Share of W replaced by Fe as a control on the lattice parameter a of TaW (Cmmm)

Which share of W replaced by Fe gives TaW (Cmmm) a lattice parameter a of 3.184 Å, within 0.002 Å, is the question here, and calculations with PBEsol in Quantum ESPRESSO 7.5 settle it. Runs are available at 0, 6.25, 12.5 and 25 % and at no other settings.

The first run, at 25 %, gives 3.171 Å. The initial run, at the extreme setting, undershoots. Since nothing lies further out, the search continues inward with 6.25 %, which returns 3.192 Å. Drawing a straight line through the two latest results puts the target near 13.4 %. At 12.5 %, the closest setting on offer, the result is 3.184 Å. This is within the tolerance of the target value, so the search ends.